Target: a work function of 4.471 eV for AlCu (R-3m), within 0.009 eV. The setting varied is thickness of a film with (10-10) faces, and each run is carried out with PBE in Quantum ESPRESSO 7.5. Only the settings 4, 4.8, 5.6 and 6.4 Å are available for runs in this workflow.

Starting at 6.4 Å gives a value of 4.292 eV. With the first run at the limit of the range giving too low a value, the remaining settings all lie on one side of it. Of these, 5.6 Å is taken next. The result is 4.371 eV. This moves towards the target without reaching it. Continuing in the same direction, 4 Å gives 4.469 eV. The result is close enough to 4.471 eV, and the search stops here after three runs.